I looked for a crystal among 11 crystals that contain lanthanum with a formation energy of -0.5706 eV/atom, give or take 0.1000 eV/atom. Each candidate was calculated in turn with r2SCAN in the unnamed code. Earlier calculations already give the volume per atom for all candidates. Here they are:

```
candidate	volume per atom (Å³)
NaLaHf2O6 (Cmmm)	13.39
LaNbO4 (C2/c)	13.99
La2LuAl3O9 (P-3m1)	10.50
La3AlN (Pm-3m)	26.51
La2HSe2F (P-6m2)	20.57
La2GaIn (P4/mmm)	28.90
LaH2 (fluorite)	15.16
La2AgAuSb4 (P-4m2)	26.63
LaYAl2O6 (P-3m1)	12.62
BaLiLaTeO6 (F-43m)	12.80
La3InN (Pm-3m)	27.15
```

Earlier results for crystals that contain lanthanum show that those with a larger volume per atom mostly have a higher formation energy. I used this to guide the choice.

The first candidate is BaLiLaTeO6, and its formation energy comes out as -2.4931 eV/atom. Since the result is below the target, I picked La3AlN, with a larger volume per atom of 26.51 Å³. Its result is -0.8910 eV/atom. To bring the value up I chose La2GaIn, with a larger volume per atom (28.90 Å³). It gives -0.6295 eV/atom. That is close enough to -0.5706 eV/atom, so the search ends with this crystal.